At what biaxial strain in the (111) plane does the in-plane stress of MnNi2Sn (Heusler) reach -2.58 GPa, to within 0.50 GPa? This is answered with a series of PBEsol calculations in GPAW. Only the settings -1.6, -0.8, +0.8 and +1.6 % are available for runs in this workflow.

The search begins with a run at -1.6 %. The result is -5.28 GPa. Because more stretching needs more tensile stress and the current value is too low, the workflow selects -0.8 % as the next setting. It returns -2.60 GPa. The result is close enough to -2.58 GPa, and the search stops here after two runs.